## Crystals of three elements: matching a target volume per atom

Target: a volume per atom of 8.94 Å³, within 0.50 Å³. The candidates are 11 crystals of three elements. Their volume per atom is calculated one by one with PBE in GPAW.

The mean atomic mass needs no calculation here. The known values are listed below.

| candidate | structure | mean atomic mass (u) |
|---|---|---|
| ZrHfSi2 | Cmmm | 81.47 |
| Al2Ni3Cu3 | R-3m | 52.59 |
| Nb2AsP | Pc | 72.93 |
| TiMo2B6 | R-3m | 33.85 |
| GaW4Se8 | F-43m | 110.53 |
| Pd2Pt4Ge3 | Amm2 | 134.56 |
| TaV5N6 | P-6m2 | 43.31 |
| Zr3Ag4Ge2 | P-62m | 94.49 |
| ZrSiGe2 | P-4m2 | 66.14 |
| NaLiC2 | Imm2 | 13.49 |
| Ti3GeC2 | P6_3/mmc | 40.04 |

The candidates are crystals of three elements. For such crystals of three elements, earlier results link a higher mean atomic mass with a larger volume per atom in most cases. The choice relies on this link.

First candidate: Pd2Pt4Ge3. The calculation gives 15.62 Å³. The result is too high. Next comes Zr3Ag4Ge2, with a lower mean atomic mass of 94.49 u. Its value is 18.80 Å³. For Zr3Ag4Ge2, the value went the wrong way. The rule of thumb failed here. The mean atomic mass alone does not decide. The search continues. To bring the value down, we pick a crystal with a lower mean atomic mass, TiMo2B6 at 33.85 u. It gives 8.72 Å³. It matches the target of 8.94 Å³. The search stops after three runs.